Which of 17 crystals of space group R-3m has an elastic constant C44 of 52 GPa, within 2 GPa? We compute the elastic constant C44 one candidate at a time with PET-OMat-S in UPET 0.3.1. The table lists the mean nearest-neighbour distance of each candidate, taken from earlier calculations.

| candidate | mean nearest-neighbour distance (Å) |
|---|---|
| AuIrSe2 | 2.4614 |
| YGaN2 | 2.2761 |
| Ti3Co4Rh | 2.4227 |
| Sc3Al4GaN8 | 2.1005 |
| Tl4C3 | 2.3478 |
| FeNiSi4 | 2.3158 |
| Mg6BiAs3 | 2.7006 |
| Hg2SeS | 2.8298 |
| NiRuGe4 | 2.5065 |
| Na4HgAs2 | 2.8104 |
| Sc2SeS | 2.6257 |
| BaMnO2 | 2.4574 |
| LaGdH6 | 2.2951 |
| Al2Co5Pt | 2.4326 |
| Ag2PSe | 2.6516 |
| LaNdH6 | 2.3557 |
| LuTaP2Cl2 | 2.5869 |

Earlier results show that, for crystals of space group R-3m, the elastic constant C44 is mostly lower when the mean nearest-neighbour distance is larger. This guides which candidate comes next.

Starting with LuTaP2Cl2, the elastic constant C44 comes out as 25 GPa. Since the value is too low, we pick Ti3Co4Rh with its smaller mean nearest-neighbour distance (2.4227 Å) and obtain 52 GPa. That is within tolerance. This crystal is the one looked for, and the search ends.